### Progress report: searching crystals that contain cobalt for a given density of states near the Fermi level

Among 14 crystals that contain cobalt, I am looking for one with a density of states near the Fermi level of 1.23 states/eV per atom, within 0.05 states/eV per atom. I calculate the density of states near the Fermi level one candidate at a time with WC in FLEUR. I did not relax the structures in this step. They come from an earlier relaxation with LDA. Here is the mean atomic mass of every candidate, known in advance.

| candidate | mean atomic mass (u) |
|---|---|
| MnCoAgSn (F-43m) | 85.1 |
| Fe7Co (Im-3m) | 56.2 |
| CoSi2 (fluorite) | 38.4 |
| Fe2CoNi (P4/mmm) | 57.3 |
| In2CoNi (P4/mmm) | 86.8 |
| Al2CoIr (P4/mmm) | 76.3 |
| Al2CoRu (P4/mmm) | 53.5 |
| AlCo (CsCl type) | 43.0 |
| CoNiSi4 (R-3m) | 38.3 |
| CoRh (Cmmm) | 80.9 |
| Co2NiSi6 (P-3m1) | 38.3 |
| Al2Co2Ni (P3m1) | 46.1 |
| Hf3Co3Si2Ge (P-6) | 93.5 |
| Co5NiPd2 (P3m1) | 70.8 |

To choose the next candidate, I relied on earlier results for crystals that contain cobalt: in these, a higher mean atomic mass mostly comes with a higher density of states near the Fermi level.

I started with CoRh. Its density of states near the Fermi level comes out as 1.58 states/eV per atom.

Since the result is too high, I moved to Fe2CoNi, whose mean atomic mass is lower at 57.3 u. The result is 1.41 states/eV per atom.

The value is above the target. I therefore chose Al2Co2Ni, with its lower mean atomic mass of 46.1 u, and got 1.21 states/eV per atom.

This crystal meets the target of 1.23 states/eV per atom, and I stopped the search here.